The task is to find the biaxial strain in the (010) plane at which BC2N (P222_1) has a density of 3.63 g/cm³, to within 0.01 g/cm³. I use PBEsol in the unnamed plane-wave code for the runs. The available settings are -2.4, -1.6, -0.8 and 0 %. I cannot run the calculation at any other value.

At 0 %, the first calculation yields 3.48 g/cm³. The value so far is too low. Since stretching a crystal usually lowers its density, I moved to -0.8 %, which gave 3.53 g/cm³. A linear estimate from the last two runs puts the target near -2.40 %, so I run at -2.4 %, the closest setting available. It gives 3.63 g/cm³. With that, the target is met and no further runs are needed.